Search over biaxial strain in the (100) plane for the target in-plane stress of SnPb (F222)

The question is which biaxial strain in the (100) plane gives SnPb (F222) an in-plane stress of −0.45 GPa, within 0.10 GPa. It was answered by calculations with PBEsol in Quantum ESPRESSO 7.5. Calculations are available only at the following settings: -1, -0.5, +0.5 and +1 %.

A first calculation at +1 % yields 1.04 GPa. The value so far is too high. Since more stretching needs more tensile stress, the next setting to try is +0.5 %, which gives 0.53 GPa. A straight line through the last two runs reaches the target at about −0.46 %. The nearest available setting is −0.5 %, which gives −0.49 GPa. With −0.49 GPa at −0.5 %, the target of −0.45 GPa is met. In total the search used three runs.

The runs described in this entry are summarised below, in the order in which they were run.

| strain (%) | in-plane stress (GPa) |
|---|---|
| 1 | 1.04 |
| 0.5 | 0.53 |
| −0.5 | −0.49 |